The task is to find a biaxial strain in the (100) plane for ZnCdO2 (P-4m2). At that biaxial strain in the (100) plane, the mean nearest-neighbour distance should be 2.0314 Å, within 0.0006 Å. Calculations with r2SCAN in the unnamed plane-wave code answer this. The settings at which a calculation may be performed are restricted to -1, -0.5, 0, +0.5 and +1 %.

The search begins at 0 %. There the value is 2.0347 Å.

So far the result was too high. It is known that stretching a crystal usually moves its atoms apart. That pointed to −0.5 % as the next setting. The run gave 2.0313 Å.

This meets the target. The setting is −0.5 %, and the value is 2.0313 Å.